Which of 8 crystals that contain cobalt has a transverse speed of sound of 1.99 km/s, within 0.04 km/s? We calculate the transverse speed of sound one candidate at a time with EAM in LAMMPS. We start from the volume per atom of the candidates, which earlier calculations provide and the following table shows.

| candidate | structure | volume per atom (Å³) |
|---|---|---|
| Fe4CoPt5 | P4/mmm | 12.847 |
| AlCoCu2 | R3m | 12.794 |
| Fe6Co5Pt | Pmmm | 11.415 |
| FeCo4Ni | P3m1 | 11.156 |
| Ta2CoMo | Heusler | 15.822 |
| Fe2CoPt | P-6m2 | 11.856 |
| Fe9CoPd2 | P4/mmm | 12.064 |
| AlCoPt | half-Heusler | 15.471 |

To choose candidates, we use a trend from earlier results: among crystals that contain cobalt, a larger volume per atom mostly comes with a lower transverse speed of sound.

A first calculation for Fe9CoPd2 yields 2.83 km/s.

The result exceeds the target. Next comes AlCoPt, whose volume per atom is larger at 15.471 Å³, and it yields 1.30 km/s.

Too low, so we turn to a smaller volume per atom and pick Fe4CoPt5 (12.847 Å³). The result is 1.91 km/s.

Fitting a straight line to the last two results places the target at a volume per atom of about 12.503 Å³. AlCoCu2, at 12.794 Å³, is the closest of those left, and its result is 2.04 km/s.

After four runs, the search stops short of the target of 1.99 km/s. Together, the rule and the results place the volume per atom between 12.794 Å³ and 12.847 Å³, but no untried candidate lies in that interval. AlCoCu2 comes closest, at 2.04 km/s.